The task is to find, among 10 crystals that contain tellurium, one whose transverse speed of sound is 2.57 km/s to within 0.03 km/s. Each candidate is calculated separately with Stillinger-Weber in LAMMPS. Each candidate's mean atomic mass is already available, as the table shows.

\begin{tabular}{lr}
\hline
candidate & mean atomic mass (u) \\
\hline
Zn4Hg2Te3Se3 (P3m1) & 106.9 \\
Cd4TeSeS2 (Pmm2) & 90.0 \\
Zn4Te2SeS (Amm2) & 78.5 \\
Zn8TeSe2S5 (Pm) & 60.6 \\
Zn4Te3Se (Pm) & 90.4 \\
Zn6TeS5 (P31m) & 56.7 \\
Cd2HgTe2Se (I-4m2) & 126.6 \\
Cd4Te2SeS (Cm) & 102.0 \\
Cd3HgTe2SeS (P3m1) & 113.0 \\
Cd4Te2SeS (Amm2) & 102.0 \\
\hline
\end{tabular}

For crystals that contain tellurium, earlier results show that mean atomic mass and transverse speed of sound mostly move in opposite directions: a higher mean atomic mass usually means a lower transverse speed of sound. The choice follows from this.

1. The first candidate is Zn4Hg2Te3Se3, with a transverse speed of sound of 1.84 km/s.
2. Too low. A lower mean atomic mass should help, so the next candidate is Zn6TeS5, with a mean atomic mass of 56.7 u. It gives 2.55 km/s.

No further crystals need to be checked, since this one is within the tolerance of the target.